# Identification of a crystal with a prescribed maximum atomic spin moment among crystals of space group P-4m2

The task is to identify which of 10 crystals of space group P-4m2 has a maximum atomic spin moment of 1.651 μB within 0.100 μB. Candidates are calculated one after another with PBE, using VASP. The mean nearest-neighbour distance of each candidate, known from earlier calculations, is listed in the following table.

```
candidate   mean nearest-neighbour distance (Å)
TiAl2GaSb4                               2.7041
Fe3Pd3Pt2                                2.7069
FeCo4Ni3                                 2.4805
Zr2HfMoO8                                2.0935
TiAlP2                                   2.4023
HfTi2TaO8                                1.9796
FeCoNi3Pt3                               2.6014
La2FeMoSn2                               2.9032
MnFeNi3Pd3                               2.6242
CrFeNi3Pt3                               2.6029
```

Earlier results for crystals of space group P-4m2 show that those with a larger mean nearest-neighbour distance mostly have a larger maximum atomic spin moment. This was used to guide the choice of candidates. The calculation for MnFeNi3Pd3, chosen as the first candidate, gives 3.601 μB. As the value exceeds the target, a candidate with a smaller mean nearest-neighbour distance is chosen, namely Zr2HfMoO8 (2.0935 Å), which yields 1.713 μB. This is within the tolerance of the target, 1.651 μB, and this crystal is therefore identified as the one sought. The search ended after two runs.